**Setting the Fermi velocity of NiPtSi (half-Heusler) by varying the pressure**

For NiPtSi (half-Heusler), we look for the pressure that brings the Fermi velocity to 6.755 ×10⁵ m/s, within 0.020 ×10⁵ m/s. The runs are done with PBEsol in Quantum ESPRESSO 7.5. Runs can only be done at 0, 2.5, 5 and 10 GPa. Nothing in between is available.

The search begins at 2.5 GPa, with a result of 6.842 ×10⁵ m/s. This is too high, and a single run does not show which way to go. A second run at 5 GPa gives 6.927 ×10⁵ m/s. The linear estimate from the last two runs puts the target near -0.1 GPa. We run at 0 GPa, the closest setting, and obtain 6.749 ×10⁵ m/s. This lies within the tolerance, and the search ends.